Finding the biaxial strain in the (001) plane at which Ti2VWSi8 (C222) reaches a target density

At which biaxial strain in the (001) plane does the density of Ti2VWSi8 (C222) come to 5.801 g/cm³, within 0.007 g/cm³? This is determined with CHGNet 0.3.0 in the chgnet package. Computations were restricted to -3, -2, -1 and 0 %.

The calculation at 0 % comes first and gives 5.666 g/cm³.

The current value is too low, and stretching a crystal usually lowers its density. Accordingly, -1 % is tried next and yields 5.709 g/cm³.

A linear estimate from the last two runs puts the target at about -3.1 %. The nearest setting available is -3 %, which gives 5.797 g/cm³.

The target of 5.801 g/cm³ is thus met within tolerance, after three runs.